The task is to find which of 12 crystals that contain phosphorus has an effective hole mass of 0.128 mₑ, within 0.007 mₑ. We shall calculate the effective hole mass with PBEsol in SIESTA, taking one candidate after another.

Here is the minimum direct gap of each candidate, as found in earlier calculations.

| candidate | minimum direct gap (eV) |
|---|---|
| Ga2In3As2P3 (Imm2) | 0.408 |
| GaIn5P6 (P3m1) | 0.421 |
| Al4SbAs2P (R3m) | 0.691 |
| AlInP2 (P3m1) | 1.616 |
| Ga6P5N (C222) | 0.799 |
| Ga3InP4 (R3m) | 1.045 |
| Ga4InP5 (R3m) | 1.156 |
| Ca3In2P4 (Pnnm) | 0.678 |
| Ga2InP3 (C222_1) | 1.331 |
| Ga5InAs4P2 (R3) | 0.554 |
| Mg3P2 (Pn-3m) | 1.155 |
| AlIn6As2P5 (R3m) | 0.400 |

For crystals that contain phosphorus, earlier results suggest that the effective hole mass is mostly larger where the minimum direct gap is larger. This is our guide in choosing the next candidate.

Our first calculation is for Ga2In3As2P3, and it gives 0.088 mₑ. That falls short of the target, so we choose a candidate with a larger minimum direct gap, namely Ga5InAs4P2 at 0.554 eV. The calculation gives 0.124 mₑ. This is within the tolerance, so this crystal is the one we were looking for.